We seek, among 9 crystals that contain magnesium, one with a band gap of 2.3 eV (tolerance 0.2 eV). Candidates are calculated one by one with r2SCAN in the unnamed plane-wave code. The following table lists the mean nearest-neighbour distance for each candidate, taken from earlier calculations.

\begin{tabular}{lr}
\hline
candidate & mean nearest-neighbour distance (Å) \\
\hline
MgSc (CsCl type) & 3.12 \\
MgAlPO5 (P2\_1/c) & 1.64 \\
MgPbS2 (I4/mcm) & 2.65 \\
MgZn2Sn3O6 (P3m1) & 2.05 \\
SrMgF4 (P4/mmm) & 2.27 \\
MgCu2 (cubic Laves) & 2.60 \\
MgTaVO6 (Amm2) & 1.79 \\
Mg4CdHg5Te10 (C2) & 2.82 \\
Mg3Sn (P6\_3/mmc) & 3.13 \\
\hline
\end{tabular}

In earlier results for crystals that contain magnesium, the mean nearest-neighbour distance and band gap mostly move in opposite directions, a larger mean nearest-neighbour distance going with a smaller band gap. This shapes the choice.

1. The first candidate is MgCu2. Its band gap comes out at 0.0 eV.
2. The value is too low. Moving to a smaller mean nearest-neighbour distance, MgZn2Sn3O6 (2.05 Å) gives 1.0 eV.
3. Below target, so the next candidate has a smaller mean nearest-neighbour distance. This is MgTaVO6, at 1.79 Å, giving 2.3 eV.

The result agrees with the target of 2.3 eV within the tolerance, so this is the crystal sought.